Solving for the biaxial strain in the (111) plane at which Li4TiNb3 (Im-3m) reaches a target maximum zone-centre phonon frequency without LO shift

The biaxial strain in the (111) plane is varied for Li4TiNb3 (Im-3m). The aim is a maximum zone-centre phonon frequency without LO shift of 506 cm⁻¹, with a tolerance of 2 cm⁻¹. The unnamed code computes each run with PBEsol. We can run the calculation at -3, -2, -1 and 0 %, and at no other setting.

At 0 %, the first run yields 486 cm⁻¹.

An extreme setting was tried first. The value there is too low. Only one direction is left open. Setting -1 % is run next. It yields 496 cm⁻¹.

A linear estimate puts the target at about -2.0 %. The closest setting we can use is -2 %. This yields 507 cm⁻¹.

This matches the target of 506 cm⁻¹ within the tolerance. The search ends after three runs.